We look among 10 crystals that contain aluminium for one whose effective electron mass is 0.07 mₑ, to within 0.01 mₑ. Each candidate is calculated separately with PBEsol+D3(BJ) in GPAW. The geometries come from an earlier relaxation with PBE, not from the method used for the values.

Known band gaps of the candidates, from earlier calculations:

<table>
<tr><th>candidate</th><th>structure</th><th>band gap (eV)</th></tr>
<tr><td>Al2GaIn2As4P</td><td>Cm</td><td>0.47</td></tr>
<tr><td>AlInP2</td><td>P-4m2</td><td>1.51</td></tr>
<tr><td>Al2In2SbAs2P</td><td>C2</td><td>0.48</td></tr>
<tr><td>Al2SbAs</td><td>R3m</td><td>0.32</td></tr>
<tr><td>Al2Ga3As4P</td><td>Cm</td><td>0.98</td></tr>
<tr><td>AlIn2As2P</td><td>Cm</td><td>0.40</td></tr>
<tr><td>Al2Ga2InAs4P</td><td>Cm</td><td>0.65</td></tr>
<tr><td>AlGa2InS6</td><td>Cm</td><td>0.90</td></tr>
<tr><td>AlGaSbAs</td><td>I2_12_12_1</td><td>0.54</td></tr>
<tr><td>GaAl3As4</td><td>Pm</td><td>1.00</td></tr>
</table>

In earlier results for crystals that contain aluminium, band gap and effective electron mass mostly rise together: a larger band gap, a larger effective electron mass. That tells us where to look.

We start with Al2Ga2InAs4P, which gives 0.05 mₑ. The value falls short. A larger band gap should help, so Al2Ga3As4P, at 0.98 eV. It gives 0.07 mₑ. This crystal meets the condition, and the search ends here.